**The Debye temperature of YS (rock salt) as a function of share of Y replaced by Sc**

At which share of Y replaced by Sc does the Debye temperature of YS (rock salt) reach 403 K, within 8 K? We answer this with PET-OMAD-S calculations in UPET. Only the settings 0, 25, 50, 75 and 100 % are available for runs.

Starting at 100 % gives 507 K.

The first result, taken at an end of the range, was too high. This leaves only one direction open. Running with 50 % gives 408 K.

The result lies within the tolerance, and the target of 403 K is met after two runs.